For ZrTi3O8 (Cm), the share of O replaced by S giving a lattice parameter b of 3.852 Å within 0.050 Å is sought by calculation (SevenNet-0+D3(BJ), SevenNet). Settings that can be run are limited to 0, 12.5, 87.5 and 100 %.

The first calculation, at 87.5 %, yields 4.856 Å. Above target. To find the direction, a second run at 0 %: 3.875 Å. That meets the target 3.852 Å within tolerance. Search stopped after two runs.